The task is to find a crystal with an electron affinity of 2.6 eV, within 0.1 eV. There are 11 single layers to choose from. We calculate them one by one with PBE in CP2K. Earlier calculations give the band gap of each candidate. The table below lists them.

```
candidate,band gap (eV)
BiSb3Te2Se2S2,0.92
TaReSe4,1.12
Sn3Se2S2O2,1.55
P2O3,3.93
VTe2,0.34
LaBiI6,2.97
GaTeCl,2.26
Ge2IN,0.89
W3Te2Se4,1.35
Cu2WS4,1.65
Cu2MoS4,1.23
```

Earlier results hold a useful hint for single layers. Those with a larger band gap tend to have a smaller electron affinity. So the band gap guides the search.

We begin with Cu2MoS4 and obtain 4.4 eV. This lies above the target. So we move to a larger band gap. P2O3 has 3.93 eV and gives 2.6 eV. With this crystal the search is complete.